At what biaxial strain in the (100) plane does Zr2TeN (Pmm2) have an in-plane stress of −7.0 GPa, within 0.6 GPa? Calculations with PET-OMAD-S in UPET answer this. Runs exist for -3, -1.5, +1.5 and +3 % only.

Starting at +3 % yields 4.8 GPa. So far the result is too high, and more stretching needs more tensile stress. The search therefore moves to +1.5 %, which gives 3.0 GPa. The direction was right but the step too small. At −3 %, further on, the result is −7.4 GPa. The search is complete after three runs, since the result lies within the tolerance.